Screening crystals of space group Cm for a chosen band gap

Which of 10 crystals of space group Cm reaches a band gap of 0.851 eV, within 0.100 eV? Each candidate is calculated in turn with RPBE in GPAW 26.7.0. Before these calculations, the structures were relaxed with PBEsol.

For all candidates, the mean atomic mass is known in advance:

| candidate | mean atomic mass (u) |
|---|---|
| Mg3Cd3Se2S4 | 58.03 |
| Al2In2BAs5 | 66.90 |
| Ni3Pd2Ir3Si8 | 74.39 |
| Ta3VO10 | 53.84 |
| HfTa2Nb3C6 | 74.26 |
| Au4Pb2SbAsP2 | 146.09 |
| ScTaNbAlO8 | 39.48 |
| ScAlGaInO6 | 35.25 |
| Mg3Hg3Se2S4 | 80.07 |
| Mg3Zn3Se2S4 | 46.27 |

For crystals of space group Cm, earlier results show that a higher mean atomic mass mostly goes with a smaller band gap, and this guides the choice.

1. The first candidate is Mg3Zn3Se2S4, with a band gap of 1.650 eV.
2. Since the result is too high, Al2In2BAs5 is taken next, with its higher mean atomic mass of 66.90 u. It gives 0.437 eV.
3. A straight line through the two latest results suggests a mean atomic mass near 59.86 u. The remaining crystal closest to it is Mg3Cd3Se2S4 (58.03 u), with a result of 0.709 eV.
4. The last two results, joined by a straight line, point to a mean atomic mass of about 53.40 u. Of the remaining crystals, Ta3VO10, with 53.84 u, is closest and gives 0.847 eV.

This crystal matches the target, and the search ends here.